Problem: at which pressure does the lattice parameter a of PtSi (Pnma) reach 5.536 Å, within 0.010 Å? We answer this with r2SCAN calculations in the unnamed plane-wave code. Calculations are available only at the following settings: 0, 3, 6 and 12 GPa.

Starting at 3 GPa, the calculation yields 5.587 Å. Physics tells us that pressure usually shortens the lattice parameters. With the current value too high, the search moves to 12 GPa, which gives 5.509 Å.

Fitting a straight line to the last two results puts the target at roughly 8.9 GPa. Running at 6 GPa, the nearest setting, gives 5.559 Å. Both neighbours, 6 GPa and 12 GPa, miss the target of 5.536 Å, although it lies between their results. The nearer is 6 GPa, with 5.559 Å. By linear interpolation, the target would be met at about 8.8 GPa.